## Which of the crystals that contain nitrogen reaches the wanted minimum direct gap

Out of 10 crystals that contain nitrogen, one with a minimum direct gap of 2.07 eV is sought, within 0.09 eV. Each candidate is calculated in turn with RPBE in Quantum ESPRESSO. The crystal structures were relaxed beforehand with PBE.

For each candidate, the mean atomic mass is already available:

```
candidate         mean atomic mass (u)
AlGaBN3 (P3m1)                    24.9
YSc2Al2InN6 (C2)                  36.0
Al5GaN6 (R32)                     24.1
YInN2 (P4/nmm)                    57.9
Si5PbN8 (Pm)                      32.8
Al7GaN8 (P3m1)                    23.2
YScInN3 (Pmmm)                    48.5
YAl7N8 (P3m1)                     24.4
YGa2BN4 (Pm)                      36.9
Al7BN8 (P3m1)                     19.5
```

In crystals that contain nitrogen, as earlier results show, the minimum direct gap mostly falls as the mean atomic mass rises: a higher mean atomic mass goes with a smaller minimum direct gap. This guides the search.

The first candidate is Al5GaN6. Its minimum direct gap comes out as 2.87 eV.

The result is above the target. A crystal with a higher mean atomic mass is next, YSc2Al2InN6 at 36.0 u, and it gives 2.08 eV.

That matches the target of 2.07 eV, so this is the crystal sought. The search stops here.